# Selection of a crystal from crystals of space group Pmm2 by its mean nearest-neighbour distance

The question is which of 16 crystals of space group Pmm2 has a mean nearest-neighbour distance of 2.401 Å, within 0.020 Å. The mean nearest-neighbour distance is calculated with PET-OMAD-S in UPET, one candidate at a time.

Known mean atomic masses of the candidates:

| candidate | mean atomic mass (u) |
|---|---|
| Lu2In3Sn3 | 131 |
| Al2AsP | 40 |
| ZrSi3Ge4 | 58 |
| Zr2WMoSi4Ge4 | 72 |
| Ag3AuPb3Sb | 158 |
| ZrTa3Si4 | 93 |
| GaCu6Sn | 71 |
| Si5GeC2 | 30 |
| TaNb3Sb4 | 118 |
| Al5GaP6 | 33 |
| In6Sb3AsP2 | 99 |
| Cd8Te6SeS | 111 |
| Zn3Ag3Ge2 | 83 |
| Na2Mg2TeC | 39 |
| TaNbAsP | 95 |
| Al7GaAs4P4 | 43 |

Guide for the search: earlier results for crystals of space group Pmm2. In these, the mean nearest-neighbour distance is mostly larger where the mean atomic mass is higher.

Run 1: Ag3AuPb3Sb. Result: 2.934 Å.

Too high. The next pick is Zr2WMoSi4Ge4, whose mean atomic mass is lower, at 72 u. It gives 2.720 Å.

Since the value is too high, Si5GeC2 follows. Its mean atomic mass of 30 u is lower. The calculation gives 2.088 Å.

A straight line through the last two results puts the target at a mean atomic mass of about 51 u. Among those left, ZrSi3Ge4 comes nearest, at 58 u. It gives 2.432 Å.

The target should lie near a mean atomic mass of 55 u, by a straight line through the last two results. Al7GaAs4P4 has 43 u, the nearest value left. The calculation gives 2.397 Å.

This crystal is the one sought. The search ends after five runs.